## The share of Cl replaced by I that gives KCl (rock salt) a chosen longitudinal speed of sound

For KCl (rock salt), the longitudinal speed of sound depends on share of Cl replaced by I. The aim is a value of 3.8 km/s, within 0.1 km/s. The calculations are done with PBEsol in Quantum ESPRESSO 7.5. The settings at which a calculation may be performed are restricted to 0, 25, 75 and 100 %.

A first calculation at 0 % gives 4.0 km/s. The first value was too high. It came from a setting at the end of the range. Every other setting lies on the same side. We try 25 % and get 3.4 km/s. Between 0 % and 25 % there is no other setting. The target, 3.8 km/s, falls between their results. Neither is close enough. The best result is 4.0 km/s, from 0 %. Interpolating linearly gives an estimate of about 8 %.